This section reports on a search among 15 crystals of three elements for one with an effective electron mass of 0.38 mₑ, with a tolerance of 0.04 mₑ. Each candidate is calculated in turn with WC in Quantum ESPRESSO. The geometries were not relaxed in the present calculations. They had been relaxed earlier with PBE.

The candidates and their minimum direct gaps, as known from earlier calculations, are summarised below.

```
candidate,minimum direct gap (eV)
Ge5SnN8 (F-43m),1.35
NaS2N (Imm2),0.81
Pb3SeS2 (I4/mmm),0.33
YAlO3 (R-3c),5.03
Al2SbAs (P-4m2),1.03
Hf3TiS8 (P-4m2),0.33
LaScO3 (P3m1),3.63
MgZnO2 (P3m1),1.44
ZrGe3O8 (C222),2.24
LaAlO3 (cubic perovskite),3.51
ZrHf3O8 (C222),4.27
ScInN2 (P4/nmm),0.59
NaHO (Cmcm),2.76
Na2ZnTe2 (P2_1/c),1.62
CdPbTe2 (P3m1),0.64
```

Earlier results for crystals of three elements show that those with a larger minimum direct gap mostly have a larger effective electron mass, and this guides the choice of candidates. The first candidate is YAlO3, whose effective electron mass comes out as 1.06 mₑ. The last result is too high, so a crystal with a smaller minimum direct gap was taken next: NaHO, with a minimum direct gap of 2.76 eV. It gave 0.49 mₑ. From a linear estimate through the last two points, a minimum direct gap of about 2.32 eV is expected to meet the target. ZrGe3O8, with 2.24 eV, lies closest, and it gave 0.38 mₑ. This crystal meets the requirement, and the search is accordingly closed.